## Search over biaxial strain in the (100) plane for a target minimum direct gap of SnO (Pmn2_1)

Runs with TASK in VASP 6.6.1 were carried out on SnO (Pmn2_1) to find the biaxial strain in the (100) plane that gives a minimum direct gap of 3.19 eV, within 0.01 eV. The crystal structures had been relaxed with r2SCAN+D3(BJ) before these calculations were made. Calculations can be carried out only at the following settings: -1.5, -1, -0.5 and 0 %.

A first run was made at −1.5 %, giving 3.09 eV.

The first run used an extreme setting and gave too low a value. The search can therefore proceed in one direction only, and −1 % is selected next. The result is 3.12 eV.

A straight line through the last two runs reaches the target at about +0.17 %. The nearest available setting, 0 %, was run next and gave 3.19 eV.

This agrees with the target of 3.19 eV within the tolerance. The search is therefore completed, after three runs.